Which strain along [001] under uniaxial stress gives YAlO3 (Imma) a volume per atom of 10.42 Å³, within 0.01 Å³? To find out, we calculate the volume per atom with PBE in CP2K 2026.2 at several settings. The choice is restricted to -0.75, 0, +0.75 and +1.5 %, since these are the only settings at which a run can be made.

The search opens with a run at 0 %, which gives 10.38 Å³. So far the value is too low. Physics gives a clear hint here: stretching a crystal usually gives it more volume. Following that hint, we move to +1.5 % and obtain 10.46 Å³. A linear estimate from the last two runs puts the target near +0.75 %. The nearest setting we can use is +0.75 %, and it gives 10.42 Å³. The search is finished, since this value is close enough to 10.42 Å³. It took three runs.